**Reaching a wanted mean nearest-neighbour distance in Ga2InBi2P (I-4m2) by adjusting the biaxial strain in the (001) plane**

Our aim is to find the biaxial strain in the (001) plane at which Ga2InBi2P (I-4m2) has a mean nearest-neighbour distance of 2.632 Å, within 0.002 Å. To this end we carry out a series of PET-OMAD-S calculations in UPET 0.3.1. The calculations, however, can be carried out only at -3, -1.5, 0, +1.5 and +3 %, so any answer has to come from among these settings.

At 0 %, the first calculation gives a value of 2.610 Å. We know that stretching a crystal usually moves its atoms apart. With the current value too low, this points us toward +1.5 %, and the run there gives 2.621 Å.

A linear estimate from the last two runs places the target near +3.0 %. The nearest setting we can use is +3 %, and there the calculation gives 2.633 Å. Since this is within the tolerance of the target, the search ends at this point.